# Finding the pressure that brings InSiPb (P6_3/mmc) to a chosen volume per atom

This search asks which pressure gives InSiPb (P6_3/mmc) a volume per atom of 24.516 Å³, to within 0.040 Å³. Each step is a PBE calculation in VASP 6.6.1. We can compute the crystal only at 0, 0.5, 1 and 1.5 GPa.

A first calculation at 0.5 GPa yields 24.976 Å³. The value so far is too high. Since pressure lowers the volume per atom, the next run moves to 1 GPa, which gives 24.725 Å³.

A linear estimate from the last two results points to about 1.42 GPa. We run the closest setting, 1.5 GPa, and get 24.489 Å³. That is within the tolerance, so the search stops here.